### Finding the thickness of a film with (001) faces that gives Zr2Cu (I4/mmm) a chosen density of states near the Fermi level

We want the density of states near the Fermi level of Zr2Cu (I4/mmm) to come to 1.068 states/eV per atom, within 0.040 states/eV per atom, and ask which thickness of a film with (001) faces achieves this. The answer comes from r2SCAN calculations in the unnamed plane-wave code. The choice is restricted to 5.5, 11, 16.6 and 22.1 Å, since these are the only settings at which a run can be made.

Our first calculation is made at 16.6 Å. It gives 1.268 states/eV per atom. Too high, then. One point says nothing about direction, so we add a run at 22.1 Å and obtain 1.085 states/eV per atom. This meets the tolerance, and no further runs are needed.